# Finding the share of Se replaced by Te at which In6Se5S (Cm) reaches a target volume per atom

The aim of this numerical experiment is to find the share of Se replaced by Te at which the volume per atom of In6Se5S (Cm) reaches 29.48 Å³, within 0.20 Å³, using PBE+D3(BJ) calculations in VASP 6.6.1. Runs are available at 0, 40, 60, 80 and 100 % and at no other setting.

A first calculation at 0 % gives a value of 25.47 Å³. With the first run placed at the outermost setting and its result below the target, every remaining candidate lies on one side. The next step is 40 %, and it gives 27.20 Å³. A linear estimate based on the two latest runs puts the target near 93 %. Running at 100 %, the nearest available setting, we obtain 29.62 Å³. With this value inside the tolerance, the search is complete after three runs.